Which of 11 crystals of space group Pm has a band gap of 1.662 eV, to within 0.100 eV? The band gap is calculated with r2SCAN+D3(BJ) in VASP 6.6.1, one candidate at a time. It should be borne in mind that the atomic positions and cell shapes come from a prior relaxation with PBE.

For every candidate the mean atomic mass is known beforehand, as listed here.

```
candidate   mean atomic mass (u)
AlGa6InAs8                  72.5
SiGe5N8                     35.9
AlGaAsN                     46.4
ZnAl6SnN8                   28.6
Al2BAsN4                    24.5
SiGe5P8                     45.6
Si2GeSn3N8                  42.6
Mg3In3Ge2                   70.3
In4Te2SeS                  103.2
SiGe5Sb8                    97.5
GaSbAsN                     70.1
```

In earlier results for crystals of space group Pm, those with a higher mean atomic mass have mostly had a smaller band gap, so we choose candidates with this in mind. We begin with AlGaAsN, and its band gap is found to be 0.000 eV. The result is below the target. The next candidate should have a lower mean atomic mass, and Al2BAsN4, at 24.5 u, gives 1.604 eV. This is the crystal that meets the target of 1.662 eV, and we stop after two runs.